One by one, 15 crystals with the antifluorite structure can be calculated with SevenNet-l3i5 in SevenNet 0.13.0. The question is which of them has an elastic constant C12 of 83.3 GPa, within 5.0 GPa. From earlier calculations, the mean nearest-neighbour distance of each candidate is already known:

```
candidate,mean nearest-neighbour distance (Å)
Ca2Si,3.105
Ga2Au,2.692
Al2Mo,2.654
Co2Si,2.273
V2Ni,2.402
Ti2Ni,2.524
Pt2Si,2.486
Al2Au,2.625
Ba2Si,3.497
Cu2Te,2.661
Sr2Si,3.330
Cu2S,2.404
Cu2Se,2.516
Ni2Si,2.300
Mg2Si,2.754
```

Among crystals with the antifluorite structure, a larger mean nearest-neighbour distance has mostly gone with a lower elastic constant C12 in earlier results, and the search uses this to pick candidates.

1. For Sr2Si, the first candidate, the result is 15.2 GPa.
2. The result is too low. Aiming higher, we pick a candidate with a smaller mean nearest-neighbour distance, namely Mg2Si with 2.754 Å, and obtain 40.8 GPa.
3. The value falls short, which calls for a smaller mean nearest-neighbour distance. Next comes Pt2Si, with 2.486 Å, and it yields 203.3 GPa.
4. The last two results, taken along a straight line, suggest a mean nearest-neighbour distance of about 2.684 Å. Among the remaining candidates, Ga2Au with 2.692 Å lies closest. Its result is 65.7 GPa.
5. If the last two results are joined by a straight line, the target falls at a mean nearest-neighbour distance of roughly 2.666 Å. Of the remaining crystals, Cu2Te (2.661 Å) is nearest, and it yields 86.9 GPa.

That is close enough to the target to end the search, after five runs, with this crystal.